**Biaxial strain in the (0001) plane required for a target minimum direct gap in BN (P-6m2)**

For BN (P-6m2), the biaxial strain in the (0001) plane is sought at which the minimum direct gap equals 4.508 eV to within 0.009 eV. The runs are done with LDA in CP2K 2026.2. Runs are available only at -2.4, -1.6, -0.8 and 0 %.

A first calculation at 0 % yields 4.326 eV. With the extreme setting, the first result was too low. The search therefore continued on the one remaining side with -0.8 %, which gave 4.388 eV. By a straight line through the two latest values, the target lies at about -2.35 %. At -2.4 %, the nearest setting, the result is 4.513 eV. The value is close enough to the target, so no further run is needed. The search took three runs.